# Finding the thickness of a film with (110) faces that gives CoNi (P4/mmm) a target mean nearest-neighbour distance

Which thickness of a film with (110) faces brings the mean nearest-neighbour distance of CoNi (P4/mmm) to 2.439 Å, within 0.002 Å? Calculations with SevenNet-l3i5 in SevenNet can answer this. No settings other than 5.1, 6.9, 8.6 and 10.3 Å can be used for the runs.

At 6.9 Å, the calculation gives 2.427 Å. This falls short of the target. To find out which direction raises it, a second run at 10.3 Å was made, giving 2.440 Å. With the result inside the tolerance, the search stops at this point.